## Search among crystals that contain gallium for a target minimum direct gap

A crystal with a minimum direct gap of 3.57 eV, to within 0.10 eV, is to be found among 16 crystals that contain gallium. Each candidate is calculated in turn with optB88-vdW in CP2K.

Values of the volume per atom from earlier calculations are given below for all candidates.

\begin{tabular}{lr}
\hline
candidate & volume per atom (Å³) \\
\hline
Sc3GaO6 (R3) & 11.37 \\
GaBPN (P-6m2) & 15.64 \\
AgGaS2 (I-42d) & 22.30 \\
ScGaO3 (R3c) & 10.96 \\
Al2GaP3 (Imm2) & 20.93 \\
Al6GaAs6P (R3m) & 23.22 \\
LuGaN2 (R-3m) & 11.69 \\
Al2GaAs3 (I-4m2) & 23.74 \\
GaInO3 (R3) & 12.03 \\
GaInS2 (P6\_3mc) & 24.70 \\
Al3GaAs2P2 (P3m1) & 22.24 \\
GaN (zinc blende) & 11.91 \\
Sc2GaB3N6 (Cm) & 10.30 \\
GaInSe2 (P6\_3mc) & 28.28 \\
LiGaS2 (I-42d) & 20.35 \\
ScGaO3 (R3) & 11.35 \\
\hline
\end{tabular}

In the earlier results for crystals that contain gallium, the minimum direct gap was mostly smaller for crystals whose volume per atom is larger. This trend guided the order in which candidates were examined.

The first candidate is Al2GaAs3, and its minimum direct gap comes out as 1.07 eV. The last value lies below the target. Moving to a smaller volume per atom, ScGaO3 (R3c) (10.96 Å³) is calculated, and 3.58 eV is obtained. The target 3.57 eV is thereby met, so this crystal was taken as the one looked for.